## Target band gap for BN (wurtzite), varying the pressure

This search looks for the pressure that brings the band gap of BN (wurtzite) to 4.90 eV, within 0.01 eV, using PBEsol in VASP. Possible settings: 0, 4, 8 and 16 GPa only.

First run at 0 GPa gives 4.95 eV. Result too high at the extreme setting used first. Only one side is left to try, starting with 8 GPa: 4.90 eV. Target reached within the tolerance after two runs, so no further runs are needed.